## Which biaxial strain in the (001) plane gives GaAl3N4 (P-43m) the wanted strain normal to the plane

This exercise finds the biaxial strain in the (001) plane giving GaAl3N4 (P-43m) a strain normal to the plane of 1.9 %, within 0.2 %. All runs are PBE calculations in VASP. The calculations can be set up for the following settings and no others: -2, -1, +1 and +2 %.

The first run, at −1 %, gives 1.0 %.

It is known that a crystal that is stretched in a plane usually gets thinner across it. The value so far is too low, so the next run uses −2 %, with a result of 2.0 %.

The value is close enough to the target, so the search ends after two runs.

For exactly 1.9 %, interpolation between the runs gives a setting of about −1.90 %.